### Finding the pressure that gives SiGe (P3m1) a specified density

This problem asks for the pressure that brings the density of SiGe (P3m1) to 4.077 g/cm³, within 0.007 g/cm³. Each run is a PET-OMAD-S calculation in UPET 0.3.1. The settings for which runs can be made are limited to 0, 1, 2 and 3 GPa. Values between or beyond these cannot be calculated.

The initial calculation at 0 GPa yields 3.931 g/cm³. The result so far is too low, and since pressure raises the density, the setting 1 GPa is the appropriate next step. It gives 3.981 g/cm³. Drawing a straight line through the last two points puts the target near 2.9 GPa. The next run is therefore made at 3 GPa, the nearest available setting, and gives 4.076 g/cm³. The result agrees with the target of 4.077 g/cm³ within the tolerance, so the search is complete after three runs.

The table below summarises every run described so far, arranged in the order of execution.

```
pressure (GPa)  density (g/cm³)
0                         3.931
1                         3.981
3                         4.076
```